Search among crystals of three elements for a given mean nearest-neighbour distance

With LDA in ABINIT, 16 crystals of three elements are calculated one at a time until a mean nearest-neighbour distance within 0.03 Å of 1.95 Å is found. The mean atomic mass of each candidate is already known and is listed below.

| candidate | mean atomic mass (u) |
|---|---|
| Mg3ZnO4 (Pm-3m) | 25.3 |
| Ga5InN6 (P3m1) | 45.6 |
| GaAl3N4 (P3m1) | 25.8 |
| CaSiO3 (cubic perovskite) | 23.2 |
| InAlN2 (R3m) | 42.5 |
| Mg2HgS3 (P3m1) | 57.6 |
| HfPbO3 (cubic perovskite) | 86.7 |
| MgNiBi (half-Heusler) | 97.3 |
| HgPbO2 (R-3m) | 109.9 |
| CaMo2As2 (I4/mmm) | 76.4 |
| AlGa3Sb4 (P-43m) | 90.4 |
| TaRuBi (half-Heusler) | 163.7 |
| GaAlN2 (Pmn2_1) | 31.2 |
| TiNbMo2 (Heusler) | 83.2 |
| Mo3P2C (R32) | 60.3 |
| Li2SO3 (Cc) | 15.7 |

The choice is guided by earlier results for crystals of three elements: in most of them, a higher mean atomic mass is accompanied by a larger mean nearest-neighbour distance.

First to be calculated is GaAlN2, with 1.89 Å. This is too low, so a crystal with a higher mean atomic mass is taken next: InAlN2, with 42.5 u. It gives 1.93 Å. This crystal meets the target of 1.95 Å, which concludes the search after two runs.